Among 11 crystals that contain phosphorus, one with a longitudinal speed of sound of 5.10 km/s, within 0.10 km/s, is sought. The longitudinal speed of sound is obtained with PBEsol in VASP 6.6.1, one candidate per run.

Known values of mean atomic mass for all candidates are listed here.

| candidate | structure | mean atomic mass (u) |
|---|---|---|
| Ga2InAsP2 | Cm | 65 |
| GaP | R-3m | 50 |
| B3SbAsP | Cm | 43 |
| Au3PS3 | R3c | 103 |
| SrLiP | P6_3/mmc | 42 |
| LiRuP | P-62m | 46 |
| ScAlInBP4 | Cm | 40 |
| MoP | I4_1md | 63 |
| In3As2P | Imm2 | 88 |
| Ga4As3P | Amm2 | 67 |
| Ga2InSb2P | I-4m2 | 88 |

The candidates are crystals that contain phosphorus. For such crystals that contain phosphorus, earlier results link a higher mean atomic mass with a lower longitudinal speed of sound in most cases. The choice relies on this link.

Starting with ScAlInBP4, the result is 5.82 km/s. The result is too high, so the next candidate has a higher mean atomic mass: LiRuP, at 46 u. It gives 6.45 km/s. The result for LiRuP moved away from the target, against the rule of thumb, so mean atomic mass alone does not decide the outcome. The search continues. To bring the value down, Ga4As3P is calculated next, with a higher mean atomic mass of 67 u. It yields 5.15 km/s. The value falls inside the tolerance. This is the crystal the search was for.